The task in this exercise is to find the biaxial strain in its plane that brings the minimum direct gap of SnSe (single layer) to 1.82 eV, to within 0.01 eV, using r2SCAN as implemented in VASP 6.6.1. Calculations are available only at the following settings: 0, +1.2, +2.4 and +4.8 %.

A first calculation at +1.2 % returns 1.70 eV. One run cannot show whether to increase or decrease the setting, and the value is too low. At +4.8 % we obtain 1.82 eV. We have reached the target of 1.82 eV within the tolerance, so we stop.